Calculations with PBEsol in VASP, done for one candidate at a time, are used to find which of 9 crystals that contain hafnium has a maximum zone-centre phonon frequency without LO shift of 699.25 cm⁻¹, within 20.00 cm⁻¹.

Earlier calculations give the following values of bulk modulus for the candidates.

```
candidate                   bulk modulus (GPa)
HfSiS4 (I4_1/amd)                         95.1
ZrHf2CN2 (I4mm)                          271.7
HfAlNi2 (Heusler)                        174.8
HfMoC2 (P4/mmm)                          302.4
HfNbO4 (P-4m2)                           212.0
Hf2TiN3 (I4/mmm)                         285.2
HfNi2 (cubic Laves)                      196.7
SrHfSe3 (cubic perovskite)                69.4
HfO2 (P4_2/nmc)                          207.4
```

Earlier results for crystals that contain hafnium show that those with a higher bulk modulus mostly also have a higher maximum zone-centre phonon frequency without LO shift. This guides the choice of candidates.

First comes HfO2, whose maximum zone-centre phonon frequency without LO shift comes out as 674.13 cm⁻¹.

Too low. Moving to a higher bulk modulus, the next choice is HfNbO4 (212.0 GPa), which yields 657.09 cm⁻¹.

With HfNbO4, the result moved away from the target, so factors other than the bulk modulus play a part. The search goes on. With the value below the target, ZrHf2CN2 is tried next for its higher bulk modulus of 271.7 GPa. The result is 577.00 cm⁻¹.

For ZrHf2CN2, the value moved the wrong way despite the bulk modulus, which shows that the bulk modulus does not decide everything. The search continues from here. The next candidate, HfMoC2, has a higher bulk modulus (302.4 GPa), as the last result was too low. It gives 693.09 cm⁻¹.

The target of 699.25 cm⁻¹ is met within the tolerance by this crystal, and no further candidates are needed.